Minimum optical phonon frequency screening of crystals that contain nickel

The task is to find which of 12 crystals that contain nickel has a minimum optical phonon frequency of 105 cm⁻¹, within 4 cm⁻¹. We calculate the minimum optical phonon frequency one candidate at a time with PBE in the unnamed code.

Below, the table shows the mean atomic mass already available for all candidates.

```
candidate  structure  mean atomic mass (u)
ZrNiRuSi2      I-4m2                    61
NiCu2Pt         C2/m                    95
ZnNiCu2       P4/mmm                    63
NiPdSn2       Pmc2_1                   101
NiIrSi2       Pmc2_1                    77
NiP        NiAs type                    45
Rb2NiTe2        Immm                    97
NiPtW2          Pmmm                   155
Fe2NiPt         C2/m                    91
Ni3Cu3Sn2       R-3m                    76
Zn2NiPd         Pmmm                    74
NiSb       NiAs type                    90
```

For crystals that contain nickel, earlier results link a higher mean atomic mass to a lower minimum optical phonon frequency in most cases, and the search follows this trend. The first candidate is Ni3Cu3Sn2, with a minimum optical phonon frequency of 41 cm⁻¹. The result falls short of the target. We move to a lower mean atomic mass and take NiP (45 u), which yields 101 cm⁻¹. That value meets the target, which identifies this crystal and ends the search.